We searched 15 crystals that contain magnesium for a formation energy of -1.57 eV/atom (within 0.09 eV/atom). The formation energy of each candidate was computed in turn with MACE-MPA-0+D3(BJ) in MACE. Earlier calculations give the mean nearest-neighbour distance for every candidate, as summarised in the following table.

```json
[
  {"candidate": "Mg3Zn2CdTe6", "structure": "P3m1", "mean nearest-neighbour distance (Å)": 2.7252},
  {"candidate": "MgAlGaO4", "structure": "Imma", "mean nearest-neighbour distance (Å)": 1.9431},
  {"candidate": "Ca3MgSi2", "structure": "Pn-3m", "mean nearest-neighbour distance (Å)": 2.9785},
  {"candidate": "MgGeO3", "structure": "Cmcm", "mean nearest-neighbour distance (Å)": 1.9409},
  {"candidate": "MgSn3O4", "structure": "I4mm", "mean nearest-neighbour distance (Å)": 2.0866},
  {"candidate": "MgCdGe2P4", "structure": "I-4", "mean nearest-neighbour distance (Å)": 2.3800},
  {"candidate": "Mg3ZnO4", "structure": "R3m", "mean nearest-neighbour distance (Å)": 2.1114},
  {"candidate": "MgZnGe2O6", "structure": "R3", "mean nearest-neighbour distance (Å)": 1.9092},
  {"candidate": "Mg2SiGeN4", "structure": "I-4", "mean nearest-neighbour distance (Å)": 1.8534},
  {"candidate": "Mg4Zn3O7", "structure": "R-3m", "mean nearest-neighbour distance (Å)": 2.1162},
  {"candidate": "MgSn7O8", "structure": "I4mm", "mean nearest-neighbour distance (Å)": 2.1893},
  {"candidate": "MgSnS2", "structure": "I4mm", "mean nearest-neighbour distance (Å)": 2.5339},
  {"candidate": "Mg3Zn3SeO5", "structure": "R32", "mean nearest-neighbour distance (Å)": 2.0155},
  {"candidate": "MgZnIn4O8", "structure": "F-43m", "mean nearest-neighbour distance (Å)": 2.0768},
  {"candidate": "MgZn2O3", "structure": "P6_3mc", "mean nearest-neighbour distance (Å)": 1.9822}
]
```

Among crystals that contain magnesium, a larger mean nearest-neighbour distance has mostly gone together with a higher formation energy in earlier results. This trend guides which candidate we try next. For MgZnGe2O6, the first candidate, we obtain -2.09 eV/atom. Being below the target, this calls for a candidate with a larger mean nearest-neighbour distance. Mg4Zn3O7, at 2.1162 Å, gives -2.33 eV/atom. The result for Mg4Zn3O7 moved away from the target, against the rule of thumb, so the mean nearest-neighbour distance is not all that matters here. We continue the search. Since the value is too low, the next candidate should have a larger mean nearest-neighbour distance. We chose MgCdGe2P4, with 2.3800 Å, and found -0.18 eV/atom. Following a straight line through the previous two results, the target lies at a mean nearest-neighbour distance of about 2.2095 Å. We therefore take MgSn7O8, whose mean nearest-neighbour distance of 2.1893 Å is closest among the rest, and obtain -1.61 eV/atom. This is close enough to -1.57 eV/atom to satisfy the tolerance, and we take this crystal as the result.